We determine the pressure at which the volume per atom of Rb2TaNbO6 (Pmm2) reaches 12.6 Å³ to within 0.1 Å³, using r2SCAN calculations in VASP 6.6.1. The search is restricted to the discrete settings 0, 5, 10 and 20 GPa.

An initial run at 0 GPa yields 13.5 Å³. The present value is too high. Because pressure lowers the volume per atom, the appropriate next setting is 5 GPa, and this yields 13.0 Å³. A linear estimate based on the last two runs places the target near 9.0 GPa. The closest setting available is 10 GPa, which yields 12.6 Å³. As this matches 12.6 Å³ within the tolerance, the procedure is complete after three runs.